The aim is to find, among 8 crystals of space group Cm that contain arsenic, one with a minimum direct gap of 0.51 eV, within 0.03 eV. Candidates are calculated one by one with PBE in Quantum ESPRESSO.

Each candidate's mean atomic mass, known beforehand, is given below.

```
candidate    mean atomic mass (u)
Li2AsPS6                       31
Ga6AsP5                        54
Al2Ga2SbAs3                    67
Al4Ga3As6P                     57
AlGa4As4P                      64
GaSb2AsP2                      75
In6AsP5                        77
Al6AsP5                        33
```

Among crystals of space group Cm that contain arsenic, a higher mean atomic mass has mostly gone with a smaller minimum direct gap in earlier results. The choice follows this trend. Starting with Li2AsPS6 gives 1.66 eV. Above the target. In6AsP5 has a higher mean atomic mass, 77 u, and gives 0.25 eV. A linear estimate from the last two results gives a mean atomic mass of about 69 u. The closest remaining candidate is Al2Ga2SbAs3, with 67 u. It gives 0.51 eV. This crystal meets the target of 0.51 eV, and the search ends after three runs.